### Finding the biaxial strain in the (001) plane that gives Si13Ge (Cm) the wanted density

Question: which biaxial strain in the (001) plane brings the density of Si13Ge (Cm) to 2.66 g/cm³, within 0.01 g/cm³? We use Tersoff calculations in LAMMPS 22 Jul 2025 to find out. You can run the calculation at -4.5, -3, -1.5 and 0 %, but at no other setting.

Run 1 is at 0 %. We get 2.57 g/cm³. The value so far is too low. Since stretching a crystal usually lowers its density, we move to -3 %. It gives 2.66 g/cm³. This lies within the tolerance. The search took two runs.